Matching a target longitudinal speed of sound across crystals of three elements

We search 9 crystals of three elements for a longitudinal speed of sound of 6.150 km/s within 0.200 km/s, calculating each candidate separately with AM05 in SIESTA 5.4.2. From earlier calculations, the volume per atom of every candidate is known:

\begin{tabular}{lr}
\hline
candidate & volume per atom (Å³) \\
\hline
Cu2PbS2 (I4/mmm) & 17.5 \\
InCuO2 (R-3m) & 13.9 \\
MgZnSe2 (P6\_3mc) & 25.2 \\
Hg3PbS4 (P-43m) & 27.5 \\
PbClF (P4/nmm) & 20.4 \\
TiSiO4 (Cmmm) & 9.2 \\
Cs4IBr3 (Im-3m) & 42.3 \\
GaBP2 (P-4m2) & 15.7 \\
K2ICl (P4/mmm) & 39.7 \\
\hline
\end{tabular}

Among crystals of three elements, a larger volume per atom mostly goes with a lower longitudinal speed of sound, according to earlier results. The search uses this to pick candidates.

For PbClF, the first candidate, the calculation yields 3.453 km/s.

Since the value is too low, we move to a smaller volume per atom and calculate TiSiO4 (9.2 Å³), which yields 10.272 km/s.

The last two results, joined by a straight line, point to a volume per atom of about 16.0 Å³. Of the candidates left, GaBP2 lies closest with 15.7 Å³. It gives 7.776 km/s.

A straight line through the last two results puts the target at a volume per atom of about 19.9 Å³. Among the remaining candidates, Cu2PbS2 comes nearest (17.5 Å³), and it gives 3.928 km/s.

After four runs, the search stops with no crystal found. The results and the search rule place the volume per atom of the wanted crystal between 15.7 Å³ and 17.5 Å³. No untried candidate lies in this interval. The nearest value comes from GaBP2, with 7.776 km/s.